Calculations with MACE-MPA-0 in MACE are used to identify which of 15 crystals of four elements has a shear modulus of 59 GPa, to within 3 GPa. They are done one candidate at a time.

Earlier calculations give the volume per atom for each candidate, as shown below.

| candidate | structure | volume per atom (Å³) |
|---|---|---|
| CaZnCd2O4 | P1 | 15.940 |
| MgZn2SnO4 | Pm | 14.106 |
| Ti3Co3Si2Sn | P-62m | 14.195 |
| HfCo2MoSi2 | Pmn2_1 | 13.315 |
| Zr2TiSiO8 | C2/m | 11.229 |
| ZrHfCo4Si4 | C2/m | 13.531 |
| BaSr2Hf3O9 | Cmmm | 14.416 |
| TiInH2O4 | Pm | 9.745 |
| SrCdAg4O4 | C2 | 19.183 |
| Sr2LiReO6 | Fm-3m | 12.494 |
| GaCuBS4 | I-4 | 17.823 |
| Sr2HfNbO6 | P4/m | 13.769 |
| TaNbCN | P-6 | 11.817 |
| ScGa3In4N8 | Pm | 14.226 |
| Y2HfSiO7 | Cm | 14.916 |

Earlier results for crystals of four elements show that those with a larger volume per atom mostly have a lower shear modulus. This guides the choice of the next candidate.

The calculation for ZrHfCo4Si4, the first candidate, yields 101 GPa. Too high. We move to a larger volume per atom and take CaZnCd2O4, whose volume per atom is 15.940 Å³. The result is 20 GPa. From the last two results, a linear estimate places the target near a volume per atom of 14.780 Å³. Y2HfSiO7, with 14.916 Å³, is the nearest candidate left and gives 36 GPa. This is too low, so a crystal with a smaller volume per atom is chosen next: Sr2HfNbO6, with a volume per atom of 13.769 Å³. It gives 80 GPa. A straight line through the last two results puts the target at a volume per atom of about 14.316 Å³. Of the remaining candidates, ScGa3In4N8 comes nearest (14.226 Å³), and it gives 57 GPa. This crystal is therefore the one that was sought, and the search ends here.